**Finding the biaxial strain in the (001) plane that gives Zr2HfTiO8 (I-42m) a chosen band gap**

For Zr2HfTiO8 (I-42m), we look for the biaxial strain in the (001) plane at which the band gap equals 3.50 eV within 0.01 eV. Each run uses PBEsol+U in SIESTA. The setting must come from the list 0, +0.75, +1.5 and +2.25 %, as these are the only values at which a run is possible.

At 0 %, the starting point, the calculation yields 3.59 eV.

With the first run at the outermost setting and its value too high, all remaining settings lie on a single side. The calculation therefore continues with +1.5 %, which yields 3.50 eV.

Here the result reaches the target of 3.50 eV within the tolerance, and the search ends.